## Searching crystals of space group I4/m for a wanted transverse speed of sound

The task is to find a crystal among 10 crystals of space group I4/m whose transverse speed of sound is 2.33 km/s. A deviation of 0.05 km/s is allowed. We calculate one candidate after another with r2SCAN in the unnamed plane-wave code. The table below lists the volume per atom of each candidate from earlier calculations.

```
candidate  volume per atom (Å³)
TaAg4                      17.1
Ni4W                       11.4
Zr5Se4                     22.2
Ti5Se4                     18.2
Nb5Se4                     19.0
Sr2LiRuO6                  11.9
Hf5Se4                     21.2
Ba2AgSbO6                  14.6
Au4W                       17.0
Co4W                       11.6
```

The choice is guided by earlier results for crystals of space group I4/m. In those, the volume per atom and the transverse speed of sound mostly move in opposite directions. A larger volume per atom therefore points to a lower transverse speed of sound. We start with Ti5Se4. The result is 2.82 km/s. Too high. We move to a larger volume per atom and choose Zr5Se4 (22.2 Å³). The result is 2.32 km/s. This is the crystal we were looking for. The search stops here.